**Screening films with (110) faces that contain bismuth by band gap**

The search is for a crystal among 10 films with (110) faces that contain bismuth whose band gap is 0.22 eV, within 0.02 eV. Candidates are calculated one at a time with r2SCAN in the unnamed code.

For each candidate the mean nearest-neighbour distance is already known from earlier work of this kind and appears in the table that follows.

| candidate | crystal structure | film | mean nearest-neighbour distance (Å) |
|---|---|---|---|
| TlBi(110) | zinc blende | 4.8 Å | 2.958 |
| LaNiBi(110) | half-Heusler | 11.7 Å | 2.692 |
| CdSiBi2(110) | I-42d | 4.6 Å | 2.658 |
| YNiBi(110) | half-Heusler | 11.3 Å | 2.696 |
| Ti10Ta5Bi3P2(110) | – | 12 Å, P at the surface | 2.769 |
| Ba2FeBiO6(110) | Fm-3m | 5.8 Å | 1.997 |
| Na3Bi(110) | Fm-3m | 10.8 Å | 3.161 |
| PbBi(110) | P4/mmm | 7.5 Å | 3.416 |
| Ti10Ta5Bi3Sb2(110) | – | 12 Å, Sb at the surface | 2.803 |
| GaBi(110) | zinc blende | 9.0 Å | 2.738 |

Among films with (110) faces that contain bismuth, a larger mean nearest-neighbour distance has mostly gone together with a smaller band gap in earlier results, and the choice of candidates follows this trend.

PbBi(110) is taken first, with a result of 0.00 eV. To raise the value, a crystal with a smaller mean nearest-neighbour distance is needed. Na3Bi(110), with 3.161 Å, gives 0.21 eV. The result agrees with 0.22 eV within the tolerance, which identifies this crystal as the one sought.